Selecting a crystal with a target band gap from crystals of 5 elements

We searched 13 crystals of 5 elements for a crystal whose band gap equals 4.736 eV to within 0.200 eV, calculating one candidate at a time with HSE06 in VASP. Earlier calculations had given the volume per atom of every candidate. These values are collected in the following table.

| candidate | structure | volume per atom (Å³) |
|---|---|---|
| MgZnGaAgS4 | I-4 | 21.5 |
| BaSrScSbO6 | R3 | 13.5 |
| Cd2SiGeAs2P2 | P1 | 23.2 |
| CdCu2SnSe2S2 | Fmm2 | 23.1 |
| Mg2ZnAl3Sb3Te3 | Cm | 30.7 |
| ZrSiGeSnO8 | I-4m2 | 11.2 |
| ZnCuAgSiSe4 | I-4 | 22.9 |
| Ag2HgSiSe3O | Cm | 24.3 |
| Zr2HfTiS6O2 | C2 | 22.2 |
| Cu2GePbSe2S2 | C2 | 22.9 |
| Ba2Ca2BiSbS | I4mm | 35.9 |
| Zr2HfTiS4O4 | C2 | 18.1 |
| Ba4ZrHfTi2O12 | I4/mmm | 13.6 |

Earlier results for crystals of 5 elements had shown a tendency for those with a larger volume per atom to have a smaller band gap, and the search made use of this.

Starting with Cd2SiGeAs2P2, we obtained 1.580 eV. The next candidate, ZrSiGeSnO8, was chosen for its smaller volume per atom of 11.2 Å³, because the previous value was too low. It gave 4.843 eV. With this result, the crystal that was looked for had been found.